The density of ZnPbBiCl (P-6m2) should reach 7.808 g/cm³ within 0.030 g/cm³. The biaxial strain in the (0001) plane is varied to find the point. Method: rev-vdW-DF2, program: VASP. The available settings are -2, -1, 0, +1 and +2 %. No others can be run.

Run 1, at 0 %: 7.680 g/cm³.

Current value: too low. Since stretching a crystal usually lowers its density, the search moves toward −2 %. The run at −2 % gives 7.945 g/cm³.

By a straight line through the last two results, the target lies near −1.0 %. −1 % is the closest setting available. It yields 7.813 g/cm³.

The target was 7.808 g/cm³. This result is within the tolerance. No further runs are needed.